I have 13 crystals that contain tin to choose from and want one with a volume per atom of 22.881 Å³, within 0.500 Å³. The volume per atom is calculated with PBE in the unnamed code, candidate by candidate. The mean atomic mass of each candidate is already known and is listed below.

\begin{tabular}{lr}
\hline
candidate & mean atomic mass (u) \\
\hline
Sn2Sb (R3m) & 120 \\
Zn2Sn5N (P-4m2) & 92 \\
SnAs2 (F-43m) & 90 \\
SnO (P6/mmm) & 67 \\
CoSn3 (Cu3Au type) & 104 \\
YSnSbC2 (P4/mmm) & 71 \\
GeSn5 (P4/mmm) & 111 \\
GeSn2 (I4/mmm) & 103 \\
SnO2 (P4\_2/mmc) & 50 \\
Mn3Sn (P6\_3/mmc) & 71 \\
SnO (NiAs type) & 67 \\
Si2SnB3 (P3m1) & 35 \\
SnH5 (F-43m) & 21 \\
\hline
\end{tabular}

Within crystals that contain tin, the earlier data show that a higher mean atomic mass usually means a larger volume per atom. This guides which crystal I look at next.

I start with Mn3Sn, whose volume per atom comes out as 13.433 Å³. The result lies below the target. Next I take Sn2Sb, with a higher mean atomic mass of 120 u, and obtain 30.391 Å³. Fitting a straight line through the two latest results, I estimate a mean atomic mass of about 98 u. No remaining crystal is closer than GeSn2, with 103 u, which gives 24.909 Å³. The linear estimate from the last two results is a mean atomic mass of about 97 u. Among the remaining crystals, Zn2Sn5N with 92 u is nearest, and its result is 23.319 Å³. This crystal meets the requirement, so no further candidates need to be checked.